Using PBE in FLEUR, I search for the pressure that gives TiO2 (Fd-3m) a minimum direct gap of 3.32 eV, with a tolerance of 0.01 eV. Calculations can be run at 0, 1.5, 3 and 4.5 GPa, but not at values in between or beyond these.

Starting at 0 GPa, I get 3.25 eV. Because the first run, at the end of the range, gave a value that was too low, I could only move in one direction. I chose 3 GPa and obtained 3.38 eV. Drawing a straight line through the last two points, I expect the target at about 1.6 GPa. The run at 1.5 GPa, the nearest setting, gives 3.32 eV. The search is complete after three runs, as the result falls within the tolerance.

All runs described so far are summarized below, listed in the order they were made.

| pressure (GPa) | minimum direct gap (eV) |
|---|---|
| 0 | 3.25 |
| 3 | 3.38 |
| 1.5 | 3.32 |